The task is to find the thickness of a film with (11-20) faces at which the mean nearest-neighbour distance of InAlN2 (R3m) reaches 1.891 Å, within 0.001 Å. r2SCAN calculations in VASP provide the answer. We can run calculations only at 5, 6.6, 8.3 and 9.9 Å.

At 6.6 Å, the first run yields 1.897 Å. That lies above the target. One run cannot show which way to move, so the next run goes to 9.9 Å and gives 1.915 Å. The direction is wrong. A run on the other side, at 5 Å, yields 1.891 Å. The run at 5 Å returns 1.891 Å, which meets the target of 1.891 Å. We stop after three runs.

For reference, the table lists each run described above in order of execution.

<table>
<tr><th>thickness (Å)</th><th>mean nearest-neighbour distance (Å)</th></tr>
<tr><td>6.6</td><td>1.897</td></tr>
<tr><td>9.9</td><td>1.915</td></tr>
<tr><td>5</td><td>1.891</td></tr>
</table>